**A search over pressure for a target effective hole mass in SiGeO4 (P6_3)**

Aim of this experiment: find the pressure that brings the effective hole mass of SiGeO4 (P6_3) to 1.84 mₑ (tolerance 0.01 mₑ). Method: WC, as implemented in GPAW. Keep in mind that calculations are possible at 0, 3, 6, 9 and 12 GPa and at no other settings.

The starting point is 6 GPa, with a result of 1.97 mₑ.

The value is above the target. A single run does not show the direction, so we try 12 GPa next and obtain 1.85 mₑ. That is close enough to the target, and no further run is needed.